Exercise: at which pressure does the minimum direct gap of Si5GeN8 (R-3m) reach 2.32 eV, within 0.01 eV? We answer this with GFN1-xTB calculations in tblite 0.8.0. Consider only 0, 1.5, 3 and 6 GPa, since runs at any other setting are not possible here.

The run at 0 GPa returns 2.22 eV.

At the outermost setting the value is too low. The remaining candidates all lie on one side, and the next is 1.5 GPa. This run gives 2.27 eV.

The line through the two most recent results meets the target at roughly 3.0 GPa. Rounded to an available setting, this is 3 GPa, giving 2.32 eV.

This meets the target of 2.32 eV within the tolerance. The search ends after three runs.

The following table lists each run in turn, from first to last.

```
pressure (GPa)  minimum direct gap (eV)
0                                  2.22
1.5                                2.27
3                                  2.32
```